### Searching among crystals that contain silicon for a set value of density

We look for a crystal among 12 crystals that contain silicon whose density is 5.530 g/cm³, to within 0.200 g/cm³. Each candidate is calculated in turn, using SevenNet-l3i5 in SevenNet.

The known mean atomic mass of each candidate is given in the following table.

```
candidate          mean atomic mass (u)
W2SiGeO8 (I-4)                    49.70
MnRu2Si (Heusler)                 71.29
NbSi7C8 (P3m1)                    24.10
LaYSi2O7 (C2)                     36.00
TiNiSi (Pnma)                     44.88
HfTi2NbSi8 (Amm2)                 49.32
HfTiSiC (R3m)                     66.61
Mn3Si (Fm-3m)                     48.22
Ni3RuSi8 (P4/mmm)                 41.82
CoNi3Si4 (Pm)                     43.42
Ti2Si3Ge (P2/c)                   42.10
GaFe2Ag4Si (R-3m)                 80.12
```

Earlier results for crystals that contain silicon show that those with a higher mean atomic mass mostly have a higher density. This trend guides the choice of candidates.

The calculation for MnRu2Si comes first. It yields 9.114 g/cm³. The value is above the target. The next candidate needs a lower mean atomic mass. Ni3RuSi8 has 41.82 u and gives 5.038 g/cm³. A straight line through the last two results puts the target at a mean atomic mass of about 45.38 u. Of the crystals left, TiNiSi comes nearest with 44.88 u, and it gives 5.638 g/cm³. This is the crystal that was looked for. No further candidates need to be checked.